**Search among crystals of space group C2 for a target volume per atom**

Among 10 crystals of space group C2, one with a volume per atom of 16.41 Å³ within 0.30 Å³ is sought. LAK calculations in VASP treat one candidate at a time.

For every candidate the mean atomic mass is available beforehand:

| candidate | mean atomic mass (u) |
|---|---|
| B3AsO6 | 20.3 |
| Mg10GaTl | 43.1 |
| TiSi2O6 | 22.2 |
| B3SbO6 | 25.0 |
| Hf3WSi2 | 129.2 |
| Ta3WSi2 | 130.5 |
| B3BiO6 | 33.7 |
| Nb3WSi2 | 86.5 |
| YAl2Ga2InN6 | 40.1 |
| V4WMoO16 | 33.6 |

Among crystals of space group C2, a higher mean atomic mass has mostly gone with a larger volume per atom in earlier results. The choice of the next candidate relies on this, within crystals of space group C2 only.

Starting with Hf3WSi2, the calculated volume per atom is 17.69 Å³.

The next candidate, Nb3WSi2, has a lower mean atomic mass of 86.5 u and gives 16.37 Å³.

With this result the crystal meets the target of 16.41 Å³, after two runs in all.